This section determines the biaxial strain in the (100) plane required for NaNO2 (Imm2) to reach a volume per atom of 12.933 Å³ within 0.020 Å³. All runs were performed in Quantum ESPRESSO at the PBEsol level. Calculations are available only at -3.6, -2.4, -1.2 and 0 %.

The first run, at 0 %, gave 13.229 Å³.
As the result is too high and stretching a crystal usually gives it more volume, the search was moved accordingly. With -1.2 %, 13.075 Å³ was obtained.
A straight line through the last two runs reaches the target at about -2.3 %. The nearest available setting, -2.4 %, gave 12.934 Å³.
The required value of 12.933 Å³ is reproduced within the tolerance. No further settings were tried.